Biaxial strain in the (010) plane and the volume per atom of Ni2Pd (Immm)

I wanted to know at which biaxial strain in the (010) plane the volume per atom of Ni2Pd (Immm) reaches 12.02 Å³, within 0.01 Å³. I answered this with calculations using PBEsol in VASP 6.6.1. The answer has to come from runs at -2, -1, 0, +1 and +2 %, as I cannot run at any other setting.

I started at 0 %, which gives 11.89 Å³. So far the value is too low. Since stretching a crystal usually gives it more volume, I moved to +2 %, which gives 12.02 Å³. With this result the search is finished, after two runs in total.